### Which pressure gives CoCuAgSn (F-43m) the volume per atom we want

Here's the question. At what pressure does the volume per atom of CoCuAgSn (F-43m) reach 14.461 Å³, within 0.040 Å³? We answer it with PBEsol calculations in GPAW 26.7.0. Runs are possible at 0, 2.5, 7.5 and 10 GPa. That's the full list.

The first run is at 0 GPa, and it gives 14.688 Å³.

Right now we are too high. Here is the physics: pressure lowers the volume per atom. That points to 2.5 GPa. The result is 14.437 Å³.

That is close enough to 14.461 Å³. The search is done after two runs.

For exactly 14.461 Å³, interpolation between the runs gives about 2.26 GPa.